The goal is the biaxial strain in the (0001) plane at which ZnCu (R-3m) has a volume per atom of 12.806 Å³, to within 0.020 Å³. Each run uses PBEsol in VASP. The available settings are 0, +0.75, +1.5 and +2.25 %. No others can be computed.

A first calculation at 0 % gives 12.414 Å³. So far the result is too low. We know that stretching a crystal usually gives it more volume. That points to +1.5 %, which gives 12.672 Å³. Assuming a straight line through the last two runs, the target falls at about +2.28 %. The nearest setting, +2.25 %, gives 12.800 Å³. That is within the tolerance, so no further run is needed. Total: three runs.

Here are all the runs, in the order they were done.

\begin{tabular}{lr}
\hline
strain (\%) & volume per atom (Å³) \\
\hline
0 & 12.414 \\
1.5 & 12.672 \\
2.25 & 12.800 \\
\hline
\end{tabular}